The search covers 8 crystals that contain silicon, looking for one with a volume per atom of 11.880 Å³, within 0.500 Å³. Each candidate is calculated separately with LDA in GPAW. For each candidate, the table below gives its mean atomic mass, which is known beforehand.

```
candidate     structure  mean atomic mass (u)
NiSi               Pmmn                  43.4
HfTaSiC             R3m                  99.9
SiGeSe2S2            C2                  53.8
Si3Ge             P-4m2                  39.2
MoSi2              Fddd                  50.7
SiSnPb2            P3m1                 140.3
GeSiC2               Cm                  31.2
CoRuSi     half-Heusler                  62.7
```

Among crystals that contain silicon, a higher mean atomic mass has mostly gone with a larger volume per atom in earlier results, and the search uses this to pick candidates.

The first candidate is SiGeSe2S2, with a volume per atom of 23.063 Å³. The value is above the target, so the next choice is GeSiC2, with a lower mean atomic mass of 31.2 u, and it gives 10.925 Å³. A linear estimate from the last two results points to a mean atomic mass near 33.0 u. The closest remaining candidate is Si3Ge, with 39.2 u, and its result is 20.324 Å³. GeSiC2 gave the closest result, 10.925 Å³, but it does not settle the question. The runs so far and the rule guiding the search suggest that the crystal in question would have a mean atomic mass from 31.2 u to 39.2 u. No untried candidate falls within those bounds, so the search ends here without a hit.